### A survey of silicon-doped crystals for a chosen maximum gap near the Fermi level

We seek, among 11 silicon-doped crystals, a crystal whose maximum gap near the Fermi level equals 2.46 eV to within 0.10 eV, calculating the maximum gap near the Fermi level of each candidate in turn with VASP using PBEsol. For each of the candidates, the distance to the site's neighbours has already been calculated in earlier work, and these values are collected in the table below.

| candidate | crystal structure | defect | mean distance to neighbours (Å) |
|---|---|---|---|
| Al2GaN3 | Cmc2_1 | Si-doped, cell of 24 atoms | 1.777 |
| AlGaInP3 | P3m1 | Si-doped, cell of 36 atoms | 2.314 |
| B6P5N | Cm | Si-doped, cell of 48 atoms | 1.846 |
| Al2SbP | R3m | Si-doped, cell of 28 atoms | 2.409 |
| AlInAs2 | P3m1 | Si-doped, cell of 36 atoms | 2.453 |
| Sc2GaInO6 | R3 | Si-doped, cell of 40 atoms | 1.842 |
| AlGa4N5 | R3m | Si-doped, cell of 40 atoms | 1.794 |
| MgGeO3 | Cm | Si-doped, cell of 30 atoms | 1.854 |
| AlInCdO4 | R3m | Si-doped, cell of 28 atoms | 1.773 |
| GaBAs2 | R3m | Si-doped, cell of 28 atoms | 2.336 |
| AlGa4Sb5 | Cm | Si-doped, cell of 30 atoms | 2.424 |

Among silicon-doped crystals, earlier results indicate that a larger distance to the site's neighbours mostly goes together with a smaller maximum gap near the Fermi level, which served as a guide in selecting the next candidate.

The first calculation, for Si-doped Sc2GaInO6, returns 2.99 eV. The value lies above the target, which points to a candidate whose distance to the site's neighbours is larger. For Si-doped MgGeO3, with 1.854 Å, the result is 0.35 eV. As the result falls short of the target, the search turns to a crystal with a smaller distance to the site's neighbours, namely Si-doped B6P5N (1.846 Å), and obtains 0.96 eV. Taken together, the results obtained so far and the rule that guided the search place the desired crystal at a distance to the site's neighbours between 1.842 Å and 1.846 Å, yet none of the untried candidates falls within that window. The closest value came from Si-doped Sc2GaInO6, at 2.99 eV.